Among 12 crystals of four elements, a crystal with a formation energy of −1.78 eV/atom, within 0.06 eV/atom, is sought. Each candidate is calculated in turn with MACE-MPA-0 using MACE 0.3.16.

Earlier calculations give the following values of mean nearest-neighbour distance for the candidates.

| candidate | mean nearest-neighbour distance (Å) |
|---|---|
| Al4InSb4As (R3m) | 2.64 |
| CaZnAl8Co2 (Cmmm) | 2.50 |
| Al4In3As6P (Cm) | 2.49 |
| Ti2GaCuS6 (R3) | 2.35 |
| ZrNi2PtSi4 (Pm) | 2.37 |
| GaAgTeSe (P4/mmm) | 2.84 |
| AuPdSn4Bi4 (P222_1) | 2.88 |
| Zr2TiNbO8 (C2/m) | 2.04 |
| Ca2InPO2 (I4/mmm) | 2.36 |
| Zn2Pb3SeS4 (R3m) | 2.55 |
| Al3CoRhRu (Amm2) | 2.53 |
| Li8Cd4PdSn3 (Pm-3m) | 2.80 |

Earlier results for crystals of four elements show that a larger mean nearest-neighbour distance mostly comes with a higher formation energy. This trend guides the choice of candidates.

1. The calculation for Li8Cd4PdSn3, chosen first, gives a formation energy of −0.34 eV/atom.
2. The result is too high. The next candidate, ZrNi2PtSi4, has a smaller mean nearest-neighbour distance (2.37 Å) and gives −0.50 eV/atom.
3. Too high. Moving to a smaller mean nearest-neighbour distance, the next candidate is Zr2TiNbO8 (2.04 Å), with a result of −3.16 eV/atom.
4. The result is too low. The next candidate, Ca2InPO2, has a larger mean nearest-neighbour distance (2.36 Å) and gives −1.75 eV/atom.

The result agrees with the target of −1.78 eV/atom within the tolerance. The search ends with this crystal.